## Matching a target maximum atomic spin moment among crystals that contain palladium

Here we search 8 crystals that contain palladium for a maximum atomic spin moment of 2.671 μB, to within 0.040 μB. Each candidate is calculated in turn with BLYP, using VASP. The structures used here had been relaxed beforehand with a different method, PBEsol. Here is the density of states near the Fermi level for each candidate, taken from earlier calculations.

```
candidate          DOS within 0.2 eV of the Fermi level (states/eV per atom)
FeCoCuPd (Pmmm)                                                         0.83
MnFeCoPd (Pmmm)                                                         1.61
MnFeNi5Pd (Pmm2)                                                        0.75
Mn2PdPt (Pmmm)                                                          0.58
FeCoPdIr (Pmmm)                                                         1.08
FeCoAuPd (Pmmm)                                                         0.87
FeCoNiPd (Pmmm)                                                         0.68
MnFeNi3Pd3 (Pmmm)                                                       0.68
```

Earlier results for crystals that contain palladium show that those with a higher density of states near the Fermi level mostly have a smaller maximum atomic spin moment, which helps guide the choice.

Candidate one is FeCoCuPd, and it gives 2.863 μB. Above target. Next is FeCoAuPd, chosen for its higher density of states near the Fermi level (0.87 states/eV per atom), and it gives 2.952 μB. The value for FeCoAuPd drifted away from the target despite its density of states near the Fermi level. So density of states near the Fermi level is not all that matters, and the search carries on. Because the last result is too high, the next choice is FeCoPdIr, a crystal with a higher density of states near the Fermi level (1.08 states/eV per atom). It gives 2.690 μB. That is a match, which ends the search after three runs.